Target: a mean nearest-neighbour distance of 2.357 Å ± 0.002 Å for FeSe (single layer). Runs with PET-OMat-S in UPET vary the biaxial strain in its plane until the target is met. Runs are possible only at -1.5, 0, +1.5 and +3 %.

At 0 %, the first result is 2.324 Å. Because stretching a crystal usually moves its atoms apart, a value that is too low calls for a step toward +1.5 %. That run yields 2.340 Å.

A linear estimate places the target at about +3.1 %. Since +3 % is the nearest available setting, the next run uses it and gives 2.357 Å. With this result inside the tolerance, the search ends. It takes three runs in all.

The table below lists all runs in the order in which they were made.

<table>
<tr><th>strain (%)</th><th>mean nearest-neighbour distance (Å)</th></tr>
<tr><td>0</td><td>2.324</td></tr>
<tr><td>1.5</td><td>2.340</td></tr>
<tr><td>3</td><td>2.357</td></tr>
</table>